### Exercise: the pressure that gives NaLiNb2O6 (R3) a chosen density

At what pressure is the density of NaLiNb2O6 (R3) equal to 4.689 g/cm³, within 0.010 g/cm³? We answer with vdW-DF-C09 runs in SIESTA. The search is restricted to 0, 2, 4 and 8 GPa, since no other settings can be run.

At 8 GPa, the first run gives 4.825 g/cm³. So far the result is too high, and pressure raises the density. This points to 2 GPa, which gives 4.621 g/cm³.

By a straight line through the last two runs, the target lies at about 4.0 GPa. Running 4 GPa, the closest available, yields 4.693 g/cm³. The result meets the target 4.689 g/cm³ within the tolerance, so no further run is needed.